At what share of Se replaced by S does the lattice parameter a of MoSe2 (single layer) reach 3.2386 Å, to within 0.0060 Å? We answer this with PET-OMAD-S calculations in UPET. Calculations are available only at 0, 16.7, 50, 83.3 and 100 %, so the answer has to be one of these settings.

The search opens with a run at 100 %, which gives 3.1433 Å.

83.3 % comes next, because the first run sat at an extreme of the range and fell short. It gives 3.1613 Å.

A linear estimate based on the last two results gives about 12 %. The closest setting available is 16.7 %, and there the result is 3.2418 Å.

That is close enough to 3.2386 Å, and the search stops after three runs.